The biaxial strain in the (0001) plane is sought at which Ge7Sn (P3m1) has a mean nearest-neighbour distance of 2.493 Å (tolerance 0.001 Å). Runs are done with PET-OMAD-S in UPET. Only 0, +1, +2 and +3 % are available as settings for the runs.

The initial calculation is made at 0 % and returns 2.481 Å.

The result so far is too low, and stretching a crystal usually moves its atoms apart. On that basis the search continues with +2 %, which returns 2.492 Å. This agrees with the target within tolerance, which ends the search.